### Finding the biaxial strain in the (100) plane that gives NiSi (Pnma) a target volume per atom

For NiSi (Pnma), the goal is a volume per atom of 12.438 Å³ within 0.030 Å³, and PBE calculations in CP2K 2026.2 are used to find the biaxial strain in the (100) plane that achieves it. Only the settings -1.2, 0, +1.2 and +2.4 % were available for the calculations, and any answer must be drawn from them.

The search opens with a run at +2.4 %, which gives 12.624 Å³.
The value so far was too high. Because stretching a crystal usually gives it more volume, the next run used 0 %, which gave 12.255 Å³.
The straight line through the two latest points crosses the target at about +1.2 %, and the nearest available setting, +1.2 %, yields 12.437 Å³.
That is close enough to the target of 12.438 Å³, and the search is complete after three runs.